What strain along [0001] under uniaxial stress gives SiGe (P-3m1) the wanted volume per atom

I search for the strain along [0001] under uniaxial stress that gives SiGe (P-3m1) a volume per atom of 21.449 Å³ (tolerance 0.030 Å³), calculating with r2SCAN in GPAW. The settings available to me are 0, +1.2, +2.4 and +3.6 %, and no others.

Starting point: +1.2 %, giving 21.650 Å³.

The value so far is too high. Since stretching a crystal usually gives it more volume, I moved to 0 %, which gives 21.456 Å³.

That is within the tolerance, so I stop here after two runs.